# AlInAsP (Pm): finding the share of As replaced by Sb that gives a chosen lattice parameter b

We seek the share of As replaced by Sb at which the lattice parameter b of AlInAsP (Pm) comes to 4.179 Å, within 0.009 Å. Each run is a calculation with PBE in SIESTA. Calculations can be run only at the settings 0, 25, 50, 75 and 100 %.

The search starts at 75 %, where the value is 4.274 Å. The value exceeds the target. To learn the direction, we try 100 %, which gives 4.310 Å.

The last two runs define a straight line. It meets the target at roughly 9 %, so the next run is at 0 %. The value is 4.150 Å. A straight line through the last two runs reaches the target at about 18 %. The nearest available setting is 25 %, and it gives 4.195 Å. The search ends without a setting that meets the tolerance. The target of 4.179 Å is bracketed by the results for 0 % and 25 %, which are neighbours. Of these, 25 % comes closest, with 4.195 Å. Between the two results, a straight line meets the target near 16 %.